This search runs through 12 crystals that contain oxygen one at a time, calculating the density of states near the Fermi level with LDA in SIESTA 5.4.2, until one gives 0.231 states/eV per atom within 0.020 states/eV per atom.

Previous calculations provide the following volume per atom for the candidates.

```
candidate,structure,volume per atom (Å³)
GeSnSe2O2,Cmmm,17.2
MgCoO2,R-3m,8.9
MgSiI2O2,Pmm2,18.4
SrAuO2,P4/mmm,14.4
Ba2TiNbO6,P4/mmm,12.8
Sr2CrO4,I4/mmm,12.3
ZrHgSeO2,P4/mmm,17.7
Ba2TaAsO6,P4/mmm,13.6
NbO2,rutile,11.5
TiCrO3,R3c,9.4
VSnO2,R-3m,13.1
Ba2TaIrO6,P4/mmm,13.0
```

For crystals that contain oxygen, earlier results link a larger volume per atom to a lower density of states near the Fermi level in most cases. Candidates are chosen with this in mind. For Ba2TaAsO6, the first candidate, the density of states near the Fermi level is 0.053 states/eV per atom. The value is too low. The candidate NbO2 has a smaller volume per atom, 11.5 Å³, and its result is 0.505 states/eV per atom. Linear estimate from the last two results: a volume per atom of about 12.8 Å³. The closest remaining candidate is Ba2TiNbO6, at 12.8 Å³. Result: 0.189 states/eV per atom. The last two results define a straight line that reaches the target at a volume per atom of about 12.6 Å³. The next candidate, Sr2CrO4 (12.3 Å³), gives 0.351 states/eV per atom. No match was found in this search. Based on the computed values and the rule used to pick candidates, the crystal sought should have its volume per atom between 12.3 Å³ and 12.8 Å³. The untried candidates all lie outside this range. Ba2TiNbO6 came closest, with 0.189 states/eV per atom.